Tuning of RhMo (R-3m) toward a target Fermi velocity by means of the biaxial strain in the (0001) plane

Runs at different values of the biaxial strain in the (0001) plane were performed with PBE+SOC in GPAW 26.7.0 in order to bring the Fermi velocity of RhMo (R-3m) to 5.887 ×10⁵ m/s, within 0.010 ×10⁵ m/s. Structural relaxation was carried out with PBEsol before the calculations reported here. The settings accessible to the calculations are restricted to -1, 0, +1 and +2 %.

The first calculation, at -1 %, gives 5.932 ×10⁵ m/s. With the first run placed at the extreme setting and its value too high, all remaining candidates lay on one side. Of these, 0 % was calculated next and yielded 5.887 ×10⁵ m/s. The target value, 5.887 ×10⁵ m/s, is thus reached within the tolerance, and the search was stopped.